Using VASP with rev-vdW-DF2, we search for the biaxial strain in the (001) plane that brings the mean nearest-neighbour distance of PdPtTe2S2 (Pm) to 2.5457 Å within 0.0004 Å. The accessible settings are restricted to -1.6, -0.8, 0, +0.8 and +1.6 %.

Starting from -1.6 %, the calculation gives 2.5365 Å. The value obtained so far is too low. It is known that stretching a crystal usually moves its atoms apart, so the search moves to 0 % and obtains 2.5427 Å.

The last two results, joined by a straight line, meet the target at roughly +0.77 %. At +0.8 %, the nearest setting, the calculation yields 2.5446 Å. Drawing a straight line through the last two results points to about +1.26 %. The run at +1.6 %, closest to this, gives 2.5466 Å. The search ends without a matching setting. Adjacent settings +0.8 % and +1.6 % bracket the target of 2.5457 Å, yet both miss the tolerance. The nearer result belongs to +1.6 % (2.5466 Å), and interpolation gives an estimate of about +1.24 %.